## Pressure required for a target density of RuAs2 (Pnnm)

Target: a density of 8.409 g/cm³ for RuAs2 (Pnnm), within 0.040 g/cm³, set by pressure. Runs use PBE in CP2K. Calculations are available only at 0, 4, 8 and 16 GPa.

Starting at 0 GPa gives 8.017 g/cm³.

The value so far is too low. Since pressure raises the density, the next setting is 4 GPa, which gives 8.227 g/cm³.

The last two runs, joined by a straight line, reach the target at about 7.5 GPa. The run at 8 GPa, the nearest setting, yields 8.418 g/cm³.

The target 8.409 g/cm³ is met within the tolerance, which ends the search after three runs.